Using RPBE in GPAW, the band gap is calculated for candidates from 11 crystals of space group R3 that contain oxygen in turn until one lies within 0.100 eV of 1.832 eV. The crystal structures were relaxed with PBE before these calculations.

The mean atomic mass is already known for every candidate and is listed below.

| candidate | mean atomic mass (u) |
|---|---|
| Na2TaNbO6 | 41.58 |
| GaIn3O6 | 51.02 |
| LaFe2BiO6 | 55.56 |
| MgTeO | 55.97 |
| Mg2TiSiO6 | 22.06 |
| Ga3InO6 | 42.00 |
| Al2GaInO6 | 33.45 |
| LuScAlInO6 | 45.77 |
| Li2TaVO6 | 34.18 |
| MgSeO | 39.76 |
| KLiTa2O6 | 50.39 |

The candidates are crystals of space group R3 that contain oxygen. For such crystals of space group R3 that contain oxygen, earlier results link a higher mean atomic mass with a smaller band gap in most cases. The choice relies on this link.

The search starts with Li2TaVO6, which gives 2.809 eV.

The value exceeds the target, so the search moves to a higher mean atomic mass. Ga3InO6, at 42.00 u, gives 1.850 eV.

With this result the target of 1.832 eV is met, and the search stops after two runs.